This section determines the biaxial strain in the (111) plane for which GaSb (zinc blende) has a mean nearest-neighbour distance of 2.6190 Å, with a tolerance of 0.0040 Å. The calculations were done with VASP at the PBE level. Settings other than -4.5, -3, -1.5 and 0 % cannot be run.

A first calculation at 0 % yields 2.6909 Å. The current result is too high. Since stretching a crystal usually moves its atoms apart, the next run uses -1.5 %, on the side this indicates. It gives 2.6650 Å. A linear estimate from the last two points puts the target near -4.2 %. The run at -4.5 %, the closest available setting, gives 2.6168 Å. This is within the tolerance, and the search ends.